### Selection from crystals that contain arsenic by band gap

Among 11 crystals that contain arsenic, a crystal with a band gap of 0.536 eV within 0.040 eV is sought. The candidates are calculated one after another with PBEsol in FLEUR. The calculations were carried out on structures that had already been relaxed with r2SCAN. The following table gives the mean atomic mass of every candidate, which is known in advance.

| candidate | mean atomic mass (u) |
|---|---|
| Al3AuAs2Se2 (P-4m2) | 73.2 |
| BaRu2As2 (I4/mmm) | 97.9 |
| Mg6SbAs3 (R-3m) | 49.2 |
| AlIn3AsP3 (P3m1) | 67.4 |
| Li2ScAsS4 (C2/m) | 32.7 |
| Ga3AsN2 (P3m1) | 52.0 |
| AlGa5As6 (P3m1) | 68.8 |
| MgSiAs2 (I-42d) | 50.6 |
| TaNb5As6 (P-6m2) | 91.3 |
| Ba2CuAuAs2 (P-6m2) | 114.2 |
| NaMgAs (P4/nmm) | 40.7 |

The choice of candidates was guided by earlier results for crystals that contain arsenic, according to which those with a higher mean atomic mass mostly show a smaller band gap.

A value of 0.000 eV is found for the first candidate, TaNb5As6. To raise the result, a crystal with a lower mean atomic mass is selected: AlIn3AsP3 (67.4 u). Its calculation yields 0.522 eV. The target of 0.536 eV is reached within the tolerance, and the search was completed after two runs with this crystal.